We want to find the biaxial strain in the (0001) plane at which Ga2S3 (R-3c) has a density of 4.08 g/cm³, give or take 0.01 g/cm³. To find it, we run CHGNet 0.3.0 calculations in the chgnet package. The available settings are limited to 0, +1.2, +2.4 and +3.6 %.

At +1.2 %, the first calculation yields 3.99 g/cm³. Our current value is too low, and stretching a crystal usually lowers its density. The search therefore moves to 0 %, which gives 4.08 g/cm³. The result is close enough to the target, so we are done after two runs.